The longitudinal speed of sound is to be 7.628 km/s, within 0.100 km/s, for one of 14 crystals that contain yttrium. Candidates are calculated singly with SevenNet-0+D3(BJ), using SevenNet. From earlier calculations, the volumes per atom of the candidates are as follows.

```
candidate      structure  volume per atom (Å³)
Y3Al2In3N8            Cm                12.333
YNbSi2O8             I-4                10.088
Y2TaNbO8              P2                12.404
YAgSO               Pmm2                18.574
Y4AlGaIn4N10        P2/m                12.598
Y2ScAlO6            C2/m                11.369
La2YTaO7            Cmmm                14.720
La3YZr4O14          R-3m                14.157
LaYZr2O7            Imma                13.881
YAlO3               Imma                10.214
Y6ScInN8            R-3m                13.858
Y3ScAl4In4N12       P3m1                11.612
YScGaN3             P3m1                11.747
YIn2Cu3O6           C2/m                14.389
```

Among crystals that contain yttrium, a larger volume per atom has mostly gone with a lower longitudinal speed of sound in earlier results, and we use this to choose.

1. The calculation for Y4AlGaIn4N10, taken first, gives 5.964 km/s.
2. Below target, so the next candidate has a smaller volume per atom. This is YNbSi2O8, at 10.088 Å³, giving 7.663 km/s.

We have found the crystal matching 7.628 km/s, after two runs.